## Finding a wanted transverse speed of sound among crystals of space group Pmm2

In this section I look among 8 crystals of space group Pmm2 for one whose transverse speed of sound is 4.40 km/s, to within 0.07 km/s. Each candidate was calculated in turn with MACE-MPA-0, using MACE 0.3.16. For each candidate I already have the mean nearest-neighbour distance from previous calculations, which the following table lists.

| candidate | mean nearest-neighbour distance (Å) |
|---|---|
| La4Mn3RuSi4 | 2.6525 |
| GaIn3SbAs3 | 2.6304 |
| SrCaSn2O6 | 2.1550 |
| VMoN2 | 2.1180 |
| CdHg3Te3S | 2.7477 |
| PdPtS2 | 2.3393 |
| PdPt5Si5Ge | 2.4440 |
| Zn4Te2SeS | 2.4936 |

Among crystals of space group Pmm2, a larger mean nearest-neighbour distance has mostly gone together with a lower transverse speed of sound in earlier results, and I let this guide my choice.

The first candidate is PdPtS2, with a transverse speed of sound of 1.80 km/s. Too low. The next choice is therefore VMoN2, with a smaller mean nearest-neighbour distance of 2.1180 Å. Its result is 4.36 km/s. That matches the target of 4.40 km/s, and the search among the crystals is complete.